Among 10 crystals that contain gallium, a crystal is sought whose minimum direct gap equals 1.245 eV, within 0.070 eV. Each candidate is calculated in turn with SCAN in GPAW. The calculations start from structures previously relaxed with PBEsol. Each candidate's mean atomic mass, known beforehand, is given in the following table.

| candidate | structure | mean atomic mass (u) |
|---|---|---|
| Ga4AsP3 | P-43m | 55.84 |
| AlGaInAs3 | Imm2 | 72.72 |
| GaInO3 | R3c | 46.51 |
| Sc2GaN3 | P-3m1 | 33.61 |
| Ga4Sb2AsP | Cm | 78.54 |
| YGa5N6 | Cm | 43.46 |
| GaInCu2O4 | P2/m | 46.95 |
| K2GaAgF6 | Fm-3m | 36.98 |
| Ga2InN3 | P6_3mc | 49.38 |
| Al4GaP5 | Imm2 | 33.25 |

Guided by earlier results for crystals that contain gallium, in which a higher mean atomic mass mostly came with a smaller minimum direct gap, the search picks its candidates accordingly.

The first candidate is YGa5N6, with a calculated minimum direct gap of 2.258 eV. Because the last result is too high, Ga4AsP3 is chosen next for its higher mean atomic mass, 55.84 u. It yields 1.532 eV. The value is above the target. Moving to a higher mean atomic mass, the search turns to AlGaInAs3 (72.72 u), which gives 0.835 eV. The search ended without a match. Based on the results gathered and the rule that guided the search, the wanted crystal was expected to have a mean atomic mass between 55.84 u and 72.72 u, yet none of the untried candidates fell within that range. The closest result was that of Ga4AsP3, at 1.532 eV.